Calculations with PET-MAD-S 1.6 in UPET 0.3.1 were used to establish the share of Zr replaced by W at which ZrO2 (P2_1/c) attained a density of 7.70 g/cm³, with a tolerance of 0.30 g/cm³. The grid of settings comprised 0, 25, 50, 75 and 100 % only.

A first calculation was made at 0 % and gave 5.77 g/cm³.

A value that was too low came from the first run, which used an extreme setting. The remaining settings all lay on one side, so 25 % was taken next, with a result of 7.14 g/cm³.

The change was in the right direction but insufficient. Continuing to 50 % gave 8.49 g/cm³.

No available setting reproduced the target of 7.70 g/cm³ within the tolerance. It lay between the results for the neighbouring settings 25 % and 50 %. The better of these was 25 %, with 7.14 g/cm³, and a straight line through both results crossed the target at approximately 35 %.

Each calculation reported in this section appears in the table below, in the order in which it was run.

```
share replaced (%)  density (g/cm³)
0                              5.77
25                             7.14
50                             8.49
```